This search looks for the pressure at which the density of TiWO5 (Pm) hits 6.338 g/cm³ to within 0.020 g/cm³, using PBE as implemented in SIESTA 5.4.2. Runs are possible only at 0, 2.5, 5 and 7.5 GPa.

The first run, at 0 GPa, gives 6.026 g/cm³. The current result is too low. It helps to recall that pressure raises the density. Following that, we moved to 2.5 GPa, with a result of 6.156 g/cm³. From the last two runs, a straight line predicts the target at roughly 6.0 GPa. The nearest setting on offer is 5 GPa. It yields 6.258 g/cm³. The linear estimate from the two latest results is about 7.0 GPa. At 7.5 GPa, the nearest available setting, the result is 6.349 g/cm³. This is close enough to the target of 6.338 g/cm³, and the search stops after four runs.